For MnCoAs2 (Pmn2_1) I look for the pressure that brings the volume per atom to 13.44 Å³, give or take 0.06 Å³, using PBE in GPAW. My calculations are restricted to 0, 4, 8, 12 and 16 GPa, so the answer has to come from those runs.

Starting point: 12 GPa, giving 12.86 Å³. Pressure lowers the volume per atom. With the current value too low, that points me to 8 GPa, and the run there gives 13.13 Å³. The linear estimate from the last two runs is about 3.4 GPa. Nearest setting available: 4 GPa. Result: 13.45 Å³. The result matches the target of 13.44 Å³ closely enough, so I end the search.